### Strain along [010] under uniaxial stress needed for a chosen volume per atom in Ti6CN5 (P2/m)

Question: at which strain along [010] under uniaxial stress does the volume per atom of Ti6CN5 (P2/m) come to 9.71 Å³, within 0.02 Å³? I answer it with r2SCAN calculations in VASP. The available settings are -3, -1.5, 0, +1.5 and +3 %, and nothing in between.

First run, at -1.5 %: 9.55 Å³.

Current result: too low. Because stretching a crystal usually gives it more volume, the next setting is 0 %. It gives 9.63 Å³.

From a straight line through the last two runs: about +1.5 %. Next run at +1.5 %, the closest I can use. Result: 9.71 Å³.

That is within the tolerance, so I stop here.